**A crystal with a set maximum zone-centre phonon frequency without LO shift, sought among crystals of space group P-3m1**

Among 14 crystals of space group P-3m1, one with a maximum zone-centre phonon frequency without LO shift of 137.4 cm⁻¹, within 20.0 cm⁻¹, is to be found. Candidates are calculated one at a time with MACE-MPA-0 in MACE 0.3.16. Values of mean nearest-neighbour distance from earlier calculations are given for each candidate in the table below.

| candidate | mean nearest-neighbour distance (Å) |
|---|---|
| Cu3AuSn4 | 2.652 |
| Hf3Nb2MoN6 | 2.230 |
| Zr3HfCr2N6 | 2.211 |
| Ti4In2CO | 2.335 |
| K3IBr2 | 3.411 |
| Y2PTe2O | 2.659 |
| LaSc2N3 | 2.354 |
| Ga4In2Au3 | 2.704 |
| ZrTa2Ge3 | 2.638 |
| MgCd2O3 | 2.272 |
| Mn3Ga2Co6Ge | 2.468 |
| Th2ZrO6 | 2.311 |
| BaSr2Ti3O9 | 2.144 |
| HfCrN2 | 2.183 |

The choice was guided by earlier results for crystals of space group P-3m1: where the mean nearest-neighbour distance is larger, the maximum zone-centre phonon frequency without LO shift is mostly lower. Cu3AuSn4 is calculated first. Its maximum zone-centre phonon frequency without LO shift comes out as 198.8 cm⁻¹. Since the last value exceeds the target, a candidate with a larger mean nearest-neighbour distance is chosen. Ga4In2Au3 (2.704 Å) gives 143.1 cm⁻¹. The crystal sought has been found.